For NaLiNb2O6 (R3), the biaxial strain in the (0001) plane is varied until the band gap is 3.93 eV within 0.01 eV. All runs use PBE in SIESTA 5.4.2. The settings open to calculation are -1.6, -0.8, 0, +0.8 and +1.6 %, and no others.

Starting at 0 % gives 3.97 eV. Too high, with no direction known from one run. A second run at +0.8 % yields 3.93 eV. This meets the target within the tolerance. The search ends after two runs.